We search for the strain along [1-100] under uniaxial stress at which the minimum direct gap of CaSb2O6 (P-31m) equals 2.72 eV within 0.01 eV, using PBEsol+D3(BJ) in PySCF 2.15.1. Before these calculations, all structures were relaxed with a different method, PBEsol. Runs can only be done at 0, +0.75, +1.5 and +2.25 %. Nothing in between is available.

The first run, at 0 %, gives 2.88 eV. With the first run at an extreme setting giving too high a value, there was only one way to go, and +0.75 % was run next, giving 2.83 eV. A straight line through the last two runs reaches the target at about +2.40 %. The nearest available setting is +2.25 %, which gives 2.72 eV. That is close enough to the target of 2.72 eV, so the search stops here after three runs.